## The mean nearest-neighbour distance of MoSe2 (single layer) as a function of biaxial strain in its plane

At what biaxial strain in its plane is the mean nearest-neighbour distance of MoSe2 (single layer) equal to 2.564 Å, within 0.001 Å? We settle this with PBEsol calculations in SIESTA 5.4.2. Keep in mind that the runs are limited to -1.5, 0, +1.5 and +3 %.

We start at 0 % and get 2.549 Å. So far the result is too low. We know that stretching a crystal usually moves its atoms apart. That points us to +1.5 %, and this run gives 2.556 Å. Drawing a straight line through the last two results, we expect the target at about +3.2 %. At +3 %, the nearest setting we can use, the result is 2.564 Å. This is within the tolerance, and no further runs are needed.